Finding the strain along [1-100] under uniaxial stress that gives a target minimum direct gap for GaAlN2 (P3m1)

The aim is the strain along [1-100] under uniaxial stress at which GaAlN2 (P3m1) has a minimum direct gap of 2.36 eV (tolerance 0.01 eV). Runs were done with PBE in VASP. The setting can only take the values 0, +1.2, +2.4 and +3.6 %.

Starting at +2.4 % gives 2.45 eV. Too high. With a single point the direction is unknown, so a second run at +1.2 %: 2.53 eV. The last two runs, joined by a straight line, reach the target at roughly +3.8 %. At +3.6 %, the nearest possible setting, the result is 2.37 eV. This meets the target within the tolerance. Total: three runs.